**Identification of a crystal with a given lattice parameter a among crystals with the Heusler structure**

The search concerned 12 crystals with the Heusler structure. A lattice parameter a of 6.302 Å, with a tolerance of 0.030 Å, was to be found, and the candidates were calculated one at a time at the PET-OMAD-S level with UPET.

The following table lists the candidates together with their known mean atomic mass.

| candidate | mean atomic mass (u) |
|---|---|
| ZrInAu2 | 150.00 |
| YAg2Sn | 105.84 |
| ZrZnCu2 | 70.92 |
| LiTiPt2 | 111.24 |
| LiCo2Ge | 49.36 |
| MgZnAg2 | 76.36 |
| TiInAu2 | 139.16 |
| ZnCu2Pd | 74.72 |
| Al2NiMo | 52.15 |
| ScGaPd2 | 81.88 |
| LiAl2Rh | 40.95 |
| HfInAu2 | 171.81 |

In earlier results for crystals with the Heusler structure, candidates with a higher mean atomic mass mostly showed a larger lattice parameter a as well. The search is directed accordingly.

The search was started with ZrZnCu2. Its lattice parameter a was found to be 6.123 Å. Since the last result was too low, a candidate with a higher mean atomic mass was taken. For ScGaPd2 (81.88 u), 6.292 Å was obtained. This crystal is therefore the one that was sought, and the search is ended.